The question was at which biaxial strain in the (001) plane the in-plane stress of KLaMg2O4 (P4/mmm) came to 9.135 GPa, within 1.000 GPa. This was answered by PBEsol calculations in VASP 6.6.1. Settings available for the runs: -3, -1.5, +1.5 and +3 %. Nothing in between could be run.

The series began at -3 %, with a result of -10.610 GPa. Result too low. Because more stretching needs more tensile stress, the search moved to +1.5 %, which returned 4.478 GPa. The last two results, joined by a straight line, put the target near +2.9 %. The next run was at +3 %, the closest available, and gave 8.441 GPa. The search ended here, since the result was inside the tolerance. Total: three runs.